The question is at which share of Mo replaced by W the Debye temperature of Mo (bcc) reaches 438.27 K, within 4.00 K. I answered it with r2SCAN calculations in VASP. The only settings I can do runs at are 0, 25, 50, 75 and 100 %.

My first run was at 0 %, which gives 463.29 K. With the first run placed at one end of the range of settings and its result too high, all remaining candidates lie on a single side. Among them, 50 % comes next, and it gives 414.62 K.

The straight line through the last two results hits the target around 26 %. The closest setting is 25 %, and that gives 437.71 K. That is within the tolerance, so I stopped there.

To sum up, here is each run in the sequence I carried them out:

| share replaced (%) | elastic Debye temperature (K) |
|---|---|
| 0 | 463.29 |
| 50 | 414.62 |
| 25 | 437.71 |